Which of these 16 crystals of space group Ama2 has a longitudinal speed of sound of 2.967 km/s, within 0.200 km/s? The longitudinal speed of sound is calculated for one candidate at a time with MACE-MPA-0 in MACE. Already known for all candidates is the mean atomic mass, listed below.

| candidate | mean atomic mass (u) |
|---|---|
| ZnAg2SnS4 | 66.01 |
| TaNb2Sb | 122.13 |
| AlInAg2Se4 | 84.18 |
| GaCd2AgO4 | 58.30 |
| Cr2MoSi | 57.01 |
| In2CdTe2Se2 | 107.88 |
| ZnCu2GeTe4 | 96.94 |
| ZnCdSn2Sb4 | 112.78 |
| MgGeSbAs | 73.40 |
| SnPb2Te4 | 149.07 |
| Mg2SiSnN4 | 31.43 |
| Zn2GaAgS4 | 54.57 |
| VMnBe | 38.30 |
| Ta2NbSb | 144.14 |
| SnPb2Se4 | 121.28 |
| Ni2CuSn | 74.91 |

For crystals of space group Ama2, the mean atomic mass and the longitudinal speed of sound have mostly moved in opposite directions in earlier results. So we pick candidates with that in mind.

We start with ZnCu2GeTe4 and get 3.460 km/s. The last result sits above the target. Next comes In2CdTe2Se2, with its higher mean atomic mass of 107.88 u, and it gives 2.795 km/s. That fits the target of 2.967 km/s. The crystal is found after two runs.